For GeTe (R3m), the density depends on the share of Te replaced by Se. This search finds the share of Te replaced by Se that gives a density of 5.802 g/cm³, within 0.030 g/cm³. The calculations are done with PBEsol in the unnamed plane-wave code. The available settings are limited to 0, 25, 50, 75 and 100 %.

At 0 %, the first run gives 6.341 g/cm³. An extreme setting was used first. Its result is too high. This leaves the settings on one side only. The workflow selects 50 % from them and obtains 6.005 g/cm³.

The linear estimate through the two latest points is 80 %. Rounded to an available setting, this is 75 %. The calculation there gives 5.875 g/cm³. Fitting a straight line to the last two runs gives an estimate of 89 %. The run is made at 100 %, the nearest available setting. The result is 5.782 g/cm³. This value, 5.782 g/cm³ at 100 %, lies within the tolerance. The search is complete after four runs.